Reaching a target Drude plasma energy in Al2Pt (antifluorite) by varying the biaxial strain in the (110) plane

This study searches for the biaxial strain in the (110) plane that brings the Drude plasma energy of Al2Pt (antifluorite) to 8.153 eV, to within 0.004 eV, using r2SCAN calculations in the unnamed code. Runs can be performed at 0, +0.8, +1.6 and +2.4 %, and at no settings in between.

At +2.4 %, the first calculation gives a value of 8.049 eV. The opening run sat at one end of the available settings, and the value it produced was too low. The remaining candidates all lie on one side, so +1.6 % comes next. Its result is 8.104 eV. From the last two runs, a linear estimate puts the target at about +0.89 %. The closest setting available is +0.8 %, and there the result is 8.151 eV. The value is close enough to the target, and the search ends after three runs.